**Exercise: screening crystals that contain magnesium for a chosen elastic constant C12**

Which of 11 crystals that contain magnesium has an elastic constant C12 of 36.89 GPa, within 4.00 GPa? I calculate the elastic constant C12 with MACE-MPA-0 in MACE 0.3.16, one candidate at a time.

For each candidate, the formation energy is known from earlier work, and I collect the values in the following table.

```
candidate    structure  formation energy (eV/atom)
Mg2ZrSiO6           R3                     −2.9817
Mg3ZnO4           R-3m                     −2.4840
MgPd         CsCl type                     −0.7398
Mg5Hg2O7          R-3m                     −2.0369
Mg4Te3Se         P-4m2                     −0.9790
CaMg4Sc          F-43m                     −0.0136
MgAl3GaCuO8        R3m                     −2.5638
PrMg2Cd        Heusler                     −0.1820
Mg2CdSb2         P-3m1                     −0.2032
Mg5ZnSe6        P4/mmm                     −1.1080
Li6MgO4         P6_3mc                     −1.9475
```

In earlier results for crystals that contain magnesium, the formation energy and the elastic constant C12 mostly move in opposite directions: a higher formation energy usually means a lower elastic constant C12. I let this guide the search. My first calculation is for PrMg2Cd, which gives 28.42 GPa. Too low. The next candidate should have a lower formation energy, so I pick Mg2CdSb2 (−0.2032 eV/atom), which gives 38.45 GPa. This is the crystal I was looking for, so the search ends after two runs.